The task is to determine the pressure that brings the lattice parameter c of MoP (WC type) to 3.162 Å ± 0.001 Å, by calculations with PBEsol in VASP 6.6.1. Only the settings 0, 1.5, 3 and 4.5 GPa can be computed.

Starting at 0 GPa, the calculation returns 3.174 Å. So far the result is too high. It is known that pressure usually shortens the lattice parameters. The search therefore moves to 3 GPa, which gives 3.166 Å.

A straight line through the last two runs reaches the target at about 4.5 GPa. The nearest available setting is 4.5 GPa, which gives 3.163 Å. The search ends here, after three runs. The result is within the tolerance.